We want a crystal with a maximum zone-centre phonon frequency without LO shift of 143.98 cm⁻¹, give or take 30.00 cm⁻¹, from a set of 15 crystals of space group P3m1. Each candidate gets its own PET-OMat-S calculation in UPET 0.3.1.

We have the volume per atom for all candidates from earlier calculations. They are listed here.

```
candidate,volume per atom (Å³)
AlMoN2,11.31
Mg4SiSn3N8,13.51
Ga3In3Sb2N4,18.75
In6SbP5,27.97
In3AsPN,23.77
Cs3BiSbI9,50.53
Ga2InBAs4,22.65
Si4Ge5Pb2C,22.83
Al4Ni2Ru2Mo,15.80
VBC2,9.12
Hg8Se3S5,28.40
Ta2Si6Ge7C,20.63
Al2GaCu2,15.04
Pt2RhIr,14.98
Cd7HgSe8,30.02
```

We can use a trend seen before in crystals of space group P3m1: a larger volume per atom mostly comes with a lower maximum zone-centre phonon frequency without LO shift. It points to the next candidate.

For Pt2RhIr, the first candidate, the calculation gives 214.95 cm⁻¹.

That is above the target. A crystal with a larger volume per atom should help, so Ga3In3Sb2N4 (18.75 Å³) is next, giving 618.00 cm⁻¹.

The rule of thumb fails for Ga3In3Sb2N4, whose result moved away from the target. The volume per atom is clearly not the whole story. Since the result is too high, we turn to Cd7HgSe8, which has a larger volume per atom (30.02 Å³). It gives 183.38 cm⁻¹.

The result is too high. We move to Cs3BiSbI9, whose volume per atom is larger at 50.53 Å³, and get 150.27 cm⁻¹.

Found it after four runs. The search ends.